For AgMo3 (P2/m), the strain along [100] under uniaxial stress is sought at which the volume per atom equals 15.334 Å³ within 0.005 Å³. The search uses LDA as implemented in VASP. The available runs are restricted to -1.5, 0, +1.5 and +3 %.

Starting at 0 % yields 15.377 Å³.

It is known that stretching a crystal usually gives it more volume. With the present value too high, the search therefore moves to -1.5 %, which returns 15.335 Å³.

This is within tolerance of the target, so the search ends here.